# Selecting from films that contain phosphorus by electron affinity

Which of 10 films that contain phosphorus has an electron affinity of 3.893 eV, within 0.050 eV? We calculated the electron affinity with LDA in GPAW 26.7.0, one candidate at a time. The crystal structures had been relaxed beforehand with r2SCAN.

The table below lists the band gap of each candidate from earlier calculations.

```
candidate	crystal structure	film	band gap (eV)
Al3Ga2P5(010)	Cm	5.8 Å	0.438
Al2Ga2AsP3(010)	Cm	9.8 Å	0.909
Cd2PCl(11-20)	P3m1	6.4 Å	0.997
OsP2(010)	Pnnm	17.7 Å	0.593
AlGaInP3(010)	Cm	3.9 Å	1.963
Al2PN(11-20)	R3m	8.7 Å	0.717
CaZn2P2(10-11)	P-3m1	12.3 Å	0.894
Al2GaAs2P(010)	Imm2	5.9 Å	0.495
AlPO4(110)	C222_1	10.2 Å	5.160
AlGeP(11-20)	P3m1	3.9 Å	1.109
```

The choice of candidates followed a trend from earlier results for films that contain phosphorus. In these, the electron affinity mostly falls as the band gap rises.

The first calculation, for Al3Ga2P5(010), gives 5.294 eV.

The value is too high. The next candidate, AlGaInP3(010), has a larger band gap of 1.963 eV and gives 3.923 eV.

It is therefore the crystal we were looking for. The search took two runs.